Setting the biaxial strain in the (111) plane so that BaSnO3 (cubic perovskite) has the required minimum direct gap

The minimum direct gap of BaSnO3 (cubic perovskite) is to be brought to 1.636 eV, within 0.050 eV, by choosing the biaxial strain in the (111) plane. Each run is an r2SCAN calculation in VASP. Restrict the search to -1.5, 0, +1.5 and +3 %, since these are the only settings at which runs can be carried out.

Run 1 at 0 %: 2.032 eV. The value is above the target. With a single run the direction is unknown, so we try +1.5 %, which gives 1.663 eV. This is within the tolerance of the target, so the search ends here.